Finding the pressure that gives In2CdGeO6 (P-6m2) a desired lattice parameter a

At which pressure does the lattice parameter a of In2CdGeO6 (P-6m2) come to 3.4798 Å, within 0.0030 Å? We settle this by calculations with PBE in VASP. Calculations are available only at the following settings: 0, 5, 10 and 15 GPa.

A first calculation at 5 GPa yields 3.5038 Å. The value so far is too high. Since pressure usually shortens the lattice parameters, the next setting to try is 15 GPa, which gives 3.4615 Å.

A linear estimate from the last two points puts the target near 10.7 GPa, so we run at 10 GPa, the closest setting, and obtain 3.4817 Å. This is close enough to 3.4798 Å to end the search, which took three runs in total.